Which of 12 crystals that contain boron has a volume per atom of 11.83 Å³? A deviation of up to 0.30 Å³ is accepted. The volume per atom is computed with PBEsol in Quantum ESPRESSO, for one crystal after another.

The table below gives the known mean atomic mass of each candidate.

| candidate | structure | mean atomic mass (u) |
|---|---|---|
| V5SiB2 | I4/mcm | 38 |
| CoRuB2 | P2_1/m | 45 |
| Al2In3BN6 | Cm | 41 |
| Nb2VB6 | R-3m | 34 |
| FeNiB | Ima2 | 42 |
| AlB3PN3 | Cm | 17 |
| In2BN3 | P6_3mc | 47 |
| BeAlB | half-Heusler | 16 |
| Al2B3As5 | R3m | 46 |
| Al3B5N8 | Cm | 15 |
| Mn2AlB2 | Cmmm | 32 |
| Zr6SiSnB | P-62m | 78 |

Among crystals that contain boron, a higher mean atomic mass mostly goes with a larger volume per atom. The search uses this to choose the next candidate.

The first candidate is BeAlB. Its volume per atom comes out as 10.06 Å³.

This result is too low. The next candidate therefore has a higher mean atomic mass. It is Mn2AlB2, with a mean atomic mass of 32 u. Its result is 8.84 Å³.

Mn2AlB2 breaks the expected tendency. Its result is further from the target than before. The mean atomic mass is therefore not the only factor. Since the value is too low, the next crystal needs a higher mean atomic mass. Al2B3As5 has a mean atomic mass of 46 u. Its calculated value is 17.16 Å³.

A straight line through the last two results puts the target at a mean atomic mass of about 37 u. Among the remaining candidates, V5SiB2 comes nearest, at 38 u. It gives 10.91 Å³.

A linear estimate from the last two results points to a mean atomic mass of about 39 u. The closest remaining candidate is Al2In3BN6, with 41 u. Its result is 11.97 Å³.

This is the crystal the search was looking for. It was found after five runs.